At what biaxial strain in the (11-20) plane does the band gap of ZnCd7S8 (P3m1) come to 0.967 eV, within a tolerance of 0.002 eV? This is settled by calculations at the LDA level in CP2K. Calculations are, however, available only at -0.8, 0, +0.8 and +1.6 %, so the answer must be drawn from these settings alone.

Starting at 0 %, one obtains 0.962 eV. The value falls short of the target. Since one run alone does not reveal the direction of change, a further calculation is performed at -0.8 %, yielding 0.966 eV. This agrees with the target of 0.967 eV to within the tolerance, and the search ends after two runs.